The task was to find the share of Zn replaced by Mg at which the band gap of ZnO (zinc blende) reached 1.930 eV, within 0.100 eV. This was answered with calculations using PBE in the unnamed plane-wave code. Only the settings 0, 25, 50, 75 and 100 % were accessible to the calculations.

The first run, at 25 %, gave 1.290 eV. This came out too low, but one run alone did not show the direction, so a second run followed at 50 %, giving 1.905 eV. This was close enough to the target, and we stopped the search at that point.